Control of the mean nearest-neighbour distance of In5Sb4P (R3m) by shear strain between [0001] and [1-100]

Using CP2K with PBE, we search for the shear strain between [0001] and [1-100] that brings the mean nearest-neighbour distance of In5Sb4P (R3m) to 2.7800 Å within 0.0004 Å. The accessible settings are restricted to 0, +2.25, +4.5 and +6.75 %.

We begin at 0 % and obtain 2.7885 Å. The first run, at an extreme setting, gave a value too high, so only settings on one side remain. +2.25 % is next and gives 2.7856 Å.

A linear estimate from the last two runs points to about +6.6 %. We run the nearest setting, +6.75 %, and obtain 2.7801 Å. With this result within tolerance, the search for 2.7800 Å ends.